The aim of this experiment is to find the biaxial strain in the (0001) plane at which CaPb2I6 (P3m1) has a band gap of 2.69 eV, with a tolerance of 0.01 eV. The runs use r2SCAN+D3(BJ) in VASP. All calculations start from structures that were relaxed earlier with PBE+D3(BJ). We can perform runs at -0.75, 0, +0.75 and +1.5 %, but at no other settings.

We begin at +0.75 %, which yields 2.71 eV. The value lies above the target, and a single point does not tell the direction, so we try +1.5 % next and obtain 2.68 eV.

This value satisfies the tolerance, so the protocol stops at this point. For reference, interpolating between the runs gives about +1.250 % as the setting for exactly 2.69 eV.